The aim was to find the biaxial strain in the (0001) plane at which Bi3SbTe6 (R3m) has a mean nearest-neighbour distance of 3.071 Å, to within 0.001 Å, using SevenNet-0+D3(BJ) calculations in SevenNet. Calculations are available only at -2.4, -1.6, -0.8 and 0 %, so the answer is limited to these settings.

A first calculation at -0.8 % yields 3.075 Å. The value so far is too high, and since stretching a crystal usually moves its atoms apart, the next run moved to -2.4 %, which gave 3.067 Å. A linear estimate from the last two runs points to about -1.60 %. We used -1.6 %, as near to this as possible, and found 3.071 Å. This is within the tolerance, which ends the search after three runs.